The task is to find the biaxial strain in the (001) plane that brings the volume per atom of Cs2TlBiBr6 (Fm-3m) to 45.0 Å³, within 0.1 Å³. Each run is a calculation with PET-OMat-S in UPET. The allowed settings are -0.75, 0, +0.75 and +1.5 %, and no others.

At 0 %, the calculation gives 44.4 Å³. Physics helps here: stretching a crystal usually gives it more volume. The current value is too low. So we move to +0.75 %. Its result is 45.0 Å³. The result agrees with the target 45.0 Å³ within the tolerance. We stop after two runs.